Using r2SCAN in VASP, the effective hole mass is calculated for one candidate after another, in order to find which of 9 crystals of space group P3m1 reaches 0.78 mₑ within 0.02 mₑ. Earlier calculations provide the band gap for every candidate, as shown below.

| candidate | band gap (eV) |
|---|---|
| MgZn3O4 | 1.669 |
| ZnPb3Se2S2 | 1.267 |
| AlBSbP | 0.868 |
| Mg4SiSnO8 | 3.687 |
| Al2Ga6AsP7 | 1.607 |
| CaZnHgS3 | 1.159 |
| GaIn2SbP2 | 0.415 |
| AlGa2AsP2 | 1.616 |
| Mg5HgTe3S3 | 0.728 |

Among crystals of space group P3m1, a larger band gap has in earlier results mostly gone with a larger effective hole mass, and the search is guided accordingly. For ZnPb3Se2S2, the first candidate, the calculation gives 0.63 mₑ. To raise the result, the search moves to a larger band gap: Al2Ga6AsP7, with 1.607 eV, gives 0.34 mₑ. The rule of thumb fails for Al2Ga6AsP7, whose result moved away from the target. The band gap is thus not decisive on its own, and further candidates are calculated. To raise the result, the search moves to a larger band gap: MgZn3O4, with 1.669 eV, gives 0.77 mₑ. This crystal therefore satisfies the condition, and the search ends after three runs.